The volume per atom is calculated with LDA in GPAW for one candidate at a time, until one of 10 crystals of space group R-3 gives 20.1 Å³ within 0.4 Å³.

The mean atomic mass, already known for each candidate, is listed below.

| candidate | mean atomic mass (u) |
|---|---|
| Li2MoGeO6 | 28 |
| MgGeO3 | 29 |
| La2YAlO6 | 49 |
| MgHfB2O6 | 32 |
| MgGeSe3 | 67 |
| HfSnO3 | 69 |
| MgGeS3 | 39 |
| LuMo6S8 | 67 |
| Ti3SiO8 | 25 |
| CuAuSn2 | 124 |

Earlier results for crystals of space group R-3 show that those with a higher mean atomic mass mostly have a larger volume per atom. This is used to guide the choice of candidates.

1. The search starts with LuMo6S8, for which 16.8 Å³ is obtained.
2. This is too low, so a crystal with a higher mean atomic mass is taken next: HfSnO3, with 69 u. It gives 16.3 Å³.
3. Contrary to the rule of thumb, HfSnO3 lies further from the target, which shows that the mean atomic mass alone does not decide. The search goes on. Since the value is too low, CuAuSn2 is calculated next for its higher mean atomic mass of 124 u. The result is 19.8 Å³.

The crystal sought is thus identified after three runs.